This section concerns the pressure needed for the lattice parameter c of Sc3GaO6 (R3) to reach 14.8313 Å, within a tolerance of 0.0500 Å. I ran CHGNet 0.3.0 calculations in the chgnet package at successive settings. Calculations can be carried out only at the following settings: 0, 5, 10 and 20 GPa.

The first run, at 10 GPa, gave 14.4859 Å. Given that pressure usually shortens the lattice parameters, and that the value so far was too low, the appropriate next setting was 0 GPa. At this setting I found 14.9800 Å. From a linear estimate through the last two points, the target should lie at roughly 3.0 GPa. I chose 5 GPa as the nearest available setting, which gave 14.7106 Å. No available setting reached the target. The neighbouring settings 0 GPa and 5 GPa gave results on either side of 14.8313 Å, but neither fell within the tolerance. The closer of the two was 5 GPa, with 14.7106 Å, and a linear interpolation between them places the target at about 2.8 GPa.